## Screening crystals that contain tantalum for a specified maximum zone-centre phonon frequency without LO shift

The question considered is which of 11 crystals that contain tantalum reaches a maximum zone-centre phonon frequency without LO shift of 532.35 cm⁻¹, with a tolerance of 20.00 cm⁻¹. The maximum zone-centre phonon frequency without LO shift is computed candidate by candidate, with PET-OMat-S in UPET 0.3.1.

The candidates and their known mean atomic mass are as follows.

| candidate | structure | mean atomic mass (u) |
|---|---|---|
| Zr3Ta2CN4 | Amm2 | 70.36 |
| ZrTaIr2Si2 | Pmn2_1 | 118.80 |
| TiTaSi2Ge2 | C2 | 71.71 |
| TiTaAg2 | P4/mmm | 111.14 |
| TaRu | P4/mmm | 141.01 |
| SrCaTaRuO6 | F-43m | 50.57 |
| ZrTa3Si4 | Pm | 93.30 |
| HfTa2Mo3C6 | Pm | 75.03 |
| Hf2TaC3 | Immm | 95.66 |
| TaWMoN3 | R3 | 83.79 |
| Ta2NbC3 | C2/m | 81.81 |

The search draws on a tendency seen in earlier results for crystals that contain tantalum, where those with a higher mean atomic mass mostly have a lower maximum zone-centre phonon frequency without LO shift. For Zr3Ta2CN4, the first crystal calculated, the maximum zone-centre phonon frequency without LO shift is 571.97 cm⁻¹. As the result exceeds the target, the next candidate should have a higher mean atomic mass. HfTa2Mo3C6, with 75.03 u, yields 672.86 cm⁻¹. Contrary to the tendency assumed, HfTa2Mo3C6 gives a result further from the target. Other factors besides the mean atomic mass evidently play a part. To bring the result down, a crystal with a higher mean atomic mass is chosen, namely ZrTa3Si4 at 93.30 u, and it yields 434.52 cm⁻¹. A linear estimate from the last two results places the target near a mean atomic mass of 85.80 u. The closest remaining candidate is TaWMoN3, at 83.79 u, which yields 544.31 cm⁻¹. The result is close enough to 532.35 cm⁻¹, so this is the crystal that was looked for. The search took four runs.